Controlling the band gap of SiGe3 (P6_3mc) by thickness of a hydrogen-capped film with (10-10) faces

Calculations with r2SCAN in VASP serve to find the thickness of a hydrogen-capped film with (10-10) faces that brings the band gap of SiGe3 (P6_3mc) to 0.834 eV, to within 0.050 eV. Geometries come from a separate, earlier relaxation with PBE. Calculations are available only at 3.5, 7, 10.4 and 13.9 Å, so the answer must be chosen from these settings.

At 7 Å, the starting point, the result is 1.266 eV.

This is too high, and one run does not show which way to go, so a second run follows at 13.9 Å. It gives 0.860 eV. The result is within the tolerance, which ends the search after two runs.